### Targeting a prescribed band gap of HfS2 (CdI2 type) via the number of layers

At which number of layers does HfS2 (CdI2 type) attain a band gap of 1.06 eV (tolerance 0.01 eV)? This is addressed with vdW-DF-cx calculations performed in SIESTA. Geometries were taken from a preceding PBE+D3(BJ) relaxation. Calculations are available only at the following settings: 1, 2, 3 and 5 layers.

The first run, at 3 layers, gives 1.02 eV.

The value falls short of the target, and the direction of change is not yet known. A run at 2 layers gives 1.06 eV.

This lies within the tolerance, and the search ends.